# Setting the density of HfO2 (Pca2_1) by adjusting the strain along [010] under uniaxial stress

The question is at which strain along [010] under uniaxial stress the density of HfO2 (Pca2_1) reaches 10.79 g/cm³, within 0.01 g/cm³. I answered it with calculations using PBEsol in VASP. Keep in mind that calculations could only be done for -3, -2, -1 and 0 %.

A first run at 0 % yields 10.70 g/cm³.

So far the result is too low, and stretching a crystal usually lowers its density. That points to -2 %, and running it gave 10.80 g/cm³. With that, the target is met within tolerance and no further runs are needed.